A search for a given minimum direct gap among crystals of space group C2

Using the unnamed code with r2SCAN, candidates from 9 crystals of space group C2 are calculated one by one until the minimum direct gap matches 4.941 eV within 0.100 eV.

Known from earlier calculations, the mean nearest-neighbour distance of each candidate is given in the following table.

| candidate | mean nearest-neighbour distance (Å) |
|---|---|
| ScAlSi2O7 | 1.69 |
| Zn2Cd2Te3Se | 2.59 |
| Ge4Se7S | 2.34 |
| ScInSi2O7 | 1.71 |
| Si5Sn7 | 2.55 |
| Lu4S5O | 2.46 |
| ZnCd2S3 | 2.42 |
| ScGaSi2O7 | 1.70 |
| KAgSb2S4 | 2.54 |

Among crystals of space group C2, earlier results show that a larger mean nearest-neighbour distance mostly goes with a smaller minimum direct gap. We use this to choose the next candidate.

The search begins with ZnCd2S3, whose minimum direct gap is 1.794 eV.

The result is too low, so the search moves to a smaller mean nearest-neighbour distance. For ScGaSi2O7, with 1.70 Å, the value is 4.877 eV.

Here the search ends, since this is the crystal we wanted.